Using PBE in VASP 6.6.1, I searched for the strain along [0001] under uniaxial stress at which Si4PbC5 (R3m) has a mean nearest-neighbour distance of 1.9028 Å, within 0.0010 Å. Calculations are possible at -1, -0.5, 0, +0.5 and +1 % only, and at no other setting.

My first run was at 0 %, and the result is 1.9130 Å.

So far the value is too high. Since stretching a crystal usually moves its atoms apart, I moved to −1 %, which gives 1.9028 Å.

With this result the search is finished, after two runs in total.